## Screening films with (001) faces for a target ionisation energy

PBE calculations in CP2K, done one candidate at a time, are used to find which of 12 films with (001) faces has an ionisation energy within 0.100 eV of 4.957 eV. Earlier calculations provide the band gap of all candidates, listed here.

```
candidate        crystal structure                     film  band gap (eV)
KNa2AuO2(001)                 Pnnm                    5.9 Å            0.9
CoSbS(001)                   P2_13                    8.8 Å            0.2
BiVO4(001)                  I4_1/a                    5.9 Å            2.6
Ca3Pb2Br10(001)                  –  11 Å, Pb at the surface            3.0
MgO(001)                 rock salt                    6.3 Å            3.4
Ge(001)                    diamond          8.5 Å, H-capped            1.1
HfTiO4(001)                   P2/c                    7.6 Å            2.4
MgHf2O5(001)                  Cmcm                   10.5 Å            3.7
ZrSiO4(001)                 I4_1/a                    5.3 Å            4.0
BiSeCl(001)                   Pnma                   11.7 Å            1.7
SiGeO4(001)                   P2_1                   21.4 Å            2.5
Al2Ge2O7(001)                 C2/c                    9.1 Å            3.2
```

The choice is guided by earlier results for films with (001) faces, in which a larger band gap mostly goes with a higher ionisation energy. Starting with CoSbS(001), we obtain 4.726 eV. The result lies below the target, so we pick KNa2AuO2(001), whose band gap of 0.9 eV is larger. Its result is 3.162 eV. This goes against the rule: KNa2AuO2(001) is further from the target, not closer. The band gap evidently does not decide everything, and the search goes on. Because the last result is too low, the next choice is HfTiO4(001), a crystal with a larger band gap (2.4 eV). It gives 6.554 eV. From a straight line through the two most recent results, the target corresponds to a band gap of about 1.7 eV. The closest remaining crystal is BiSeCl(001) (1.7 eV), with a result of 6.127 eV. Because the last result is too high, the next choice is Ge(001), a crystal with a smaller band gap (1.1 eV). It gives 4.891 eV. This crystal therefore meets the target of 4.957 eV, and the search is complete.